This workflow looks for the pressure that brings the density of TaAsF8 (Cmmm) to 4.909 g/cm³, with a tolerance of 0.030 g/cm³. The calculations use PBE+D3(BJ) in GPAW. No run can be made at settings other than 0, 0.5, 1, 1.5 and 2 GPa.

The search starts at 0 GPa, where the result is 4.417 g/cm³. Because pressure raises the density, and the value so far is too low, the workflow moves to 1 GPa. This run gives 4.704 g/cm³.

The last two results define a straight line that reaches the target at about 1.71 GPa. Since the closest setting available is 1.5 GPa, the next run uses it and gives 4.824 g/cm³. From the last two runs, a linear estimate puts the target at about 1.85 GPa. The run is made at 2 GPa, the nearest available setting, and gives 4.930 g/cm³. That is close enough to the target of 4.909 g/cm³, and the search stops after four runs.